**Search over share of Ti replaced by V for a chosen maximum atomic spin moment of TiO2 (I4_1/amd)**

The question for this entry: at which share of Ti replaced by V does the maximum atomic spin moment of TiO2 (I4_1/amd) reach 0.83 μB, within 0.01 μB? We answer it with PBEsol calculations in VASP. Only 25, 50, 75 and 100 % are available as settings for a run.

Starting point: 100 %, which gives 1.05 μB. With the first run at an end of the range and its value too high, there is just one side left to search. Next in line is 75 %, giving 1.00 μB. Right direction, too small a step. So we continue to 50 % and get 0.91 μB. A straight line through the last two runs reaches the target at about 28 %. The nearest setting we can use is 25 %, and it gives 0.84 μB. That meets the target of 0.83 μB within the tolerance, so no further runs are needed.